The aim is to find, among 12 crystals of space group P-3m1, one with a maximum atomic spin moment of 1.555 μB within 0.100 μB. Candidates are calculated one after the other with PBE in the unnamed code.

The table below lists the mean nearest-neighbour distance of each candidate from earlier calculations.

```
candidate	mean nearest-neighbour distance (Å)
Mn3Ga2Co6Sb	2.469
Mn3In2Co6Sb	2.560
Eu3Te2S	3.116
Mn3Al2Co6Sb	2.460
Mn2Pd	2.690
CdCu2GeO4	1.901
Fe3Co4Ni2Ge3	2.471
Pr2O3	2.376
NiPd5	2.681
MnCrP2	2.315
Ga3Fe3Co4Ni2	2.460
HfCdCu2O4	1.907
```

Earlier results for crystals of space group P-3m1 show that those with a larger mean nearest-neighbour distance mostly have a larger maximum atomic spin moment. This trend guides the choice of candidates.

A first calculation for HfCdCu2O4 gives 0.042 μB.

The result falls short of the target. The next candidate therefore has a larger mean nearest-neighbour distance: MnCrP2 (2.315 Å), which gives 1.526 μB.

At 1.526 μB, the result for MnCrP2 satisfies the target of 1.555 μB. In total, two runs were made.